**Finding the pressure at which Li4GeCO6 (C2) reaches a given mean nearest-neighbour distance**

The question is at which pressure the mean nearest-neighbour distance of Li4GeCO6 (C2) reaches 1.616 Å, within 0.002 Å. I answered it with SevenNet-l3i5 calculations in SevenNet. Runs are possible only at 0, 4, 8, 12 and 16 GPa.

The first run, at 0 GPa, gives 1.658 Å.

The value so far is too high. Since pressure usually brings the atoms closer together, the next run was 8 GPa, which gave 1.636 Å.

A straight line through the last two runs reaches the target at about 15.3 GPa. The nearest available setting is 16 GPa, which gives 1.617 Å.

That is close enough to 1.616 Å, so no further runs are needed.